**Finding the biaxial strain in the (001) plane at which LaH2 (fluorite) reaches a chosen phonon-limited resistivity at 300 K**

The task in this exercise is to find the biaxial strain in the (001) plane that brings the phonon-limited resistivity at 300 K of LaH2 (fluorite) to 23.0 μΩ cm, to within 0.1 μΩ cm, using r2SCAN as implemented in the unnamed plane-wave code. Calculations are available only at the following settings: 0, +1, +2 and +3 %.

To start, we try 0 %, which gives 21.7 μΩ cm. Here the first result is too low, and it came from an extreme setting. That leaves settings on one side only. Taking +1 % next, we obtain 22.3 μΩ cm. A straight line through the last two runs reaches the target at about +2.2 %. The nearest available setting is +2 %, which gives 23.0 μΩ cm. That value lies close enough to the target of 23.0 μΩ cm, and the search stops after three runs.